# Choosing one of the crystals that contain tungsten by its density of states near the Fermi level

The question here was which of the 12 crystals that contain tungsten reaches a density of states near the Fermi level of 0.820 states/eV per atom to within 0.020 states/eV per atom. I used rev-vdW-DF2 in CP2K and calculated the candidates one after the other. Before these calculations, I had relaxed the crystal structures with PBE+D3(BJ). The candidates and their known mean atomic mass are given in the following table.

```
candidate,structure,mean atomic mass (u)
WSi2,I4/mmm,80.00
WBiBr,P-6m2,157.57
NbWSe2S2,Cm,83.13
ReWSe2S2,P-6m2,98.69
WP2,I4/mmm,81.93
WPBr,P-6m2,98.24
WSbBr,P-6m2,128.50
ReWTe2S2,P-6m2,114.89
NbW2SeS5,Cm,77.76
WAsBr,P-6m2,112.89
NbWTe2S2,P3m1,99.34
TaWSe2S2,P3m1,97.81
```

I chose the next candidate based on earlier results for crystals that contain tungsten, where a higher mean atomic mass usually comes with a higher density of states near the Fermi level.

For ReWSe2S2, the first candidate, I got a density of states near the Fermi level of 0.365 states/eV per atom. To bring the result up, I went to WBiBr, which has a higher mean atomic mass (157.57 u). Its result was 0.825 states/eV per atom. I took this crystal as the answer, having made two runs.